Using the unnamed code with r2SCAN, the mean nearest-neighbour distance is calculated for one of 15 crystals of three elements after another, until one comes within 0.030 Å of 2.621 Å. For every candidate, the mean atomic mass is known in advance. Here it is:

```
candidate,mean atomic mass (u)
TaSiSb (P4/nmm),110
Zr2CN (C2/m),52
InAuPd2 (P-3m1),131
TiNbB2 (Amm2),41
Hf3SnO8 (P2),65
Cd2TeS (R3m),96
Ga3As2P (Cmc2_1),65
V3CN2 (C2/m),32
CuPd2Sn (Pmmm),99
GaInN2 (R-3m),53
Fe2IrSn (F-43m),106
Fe2RuSn (F-43m),83
In3Ru2Pb (Pmna),126
LiCuO (I4/mmm),29
ZrTiSn2 (Pmn2_1),94
```

Earlier results for crystals of three elements show that those with a higher mean atomic mass mostly have a larger mean nearest-neighbour distance, which helps guide the choice.

The search starts with V3CN2, which gives 2.024 Å. Too low. Moving to a higher mean atomic mass, the next choice is ZrTiSn2 (94 u), which yields 2.821 Å. A linear estimate based on the last two results gives a mean atomic mass of about 78 u. Since Fe2RuSn is nearest among those left, at 83 u, it is calculated next and gives 2.647 Å. So this is the crystal in question, and the search stops after three runs.